### How the biaxial strain in the (001) plane changes the minimum direct gap of ZnCd3Se3S (Pm)

We want the minimum direct gap of ZnCd3Se3S (Pm) to equal 0.70 eV, within 0.01 eV. The setting we vary is the biaxial strain in the (001) plane. Each run is a revPBE calculation in Quantum ESPRESSO. Keep in mind how the structures were prepared. They were relaxed earlier with PBE. Only the following settings can be chosen for a run: 0, +0.8, +1.6 and +2.4 %.

The first run is at 0 %. It gives 0.75 eV. The first run sat at one end of the range of settings, and its result came out too high. That leaves settings on one side only. The next run, at +0.8 %, gives 0.70 eV. This value lies within the tolerance. The search ends after two runs.